Finding the strain along [001] under uniaxial stress that gives Sr2PdO3 (Immm) a target density

The question addressed here is what strain along [001] under uniaxial stress gives Sr2PdO3 (Immm) a density of 6.09 g/cm³, to within 0.01 g/cm³. Each step is a calculation with PET-OMat-S+D3(BJ), carried out in UPET 0.3.1. The available settings are limited to -1, 0, +1 and +2 %.

A first calculation at +1 % returns 6.03 g/cm³. The current value is too low, and stretching a crystal usually lowers its density. The search therefore continued with 0 %, which produced 6.06 g/cm³. On a straight-line estimate the target falls at about −1.0 %, so the next run is at the nearest setting, −1 %. It gives 6.09 g/cm³. The result falls within the tolerance, which completes the search.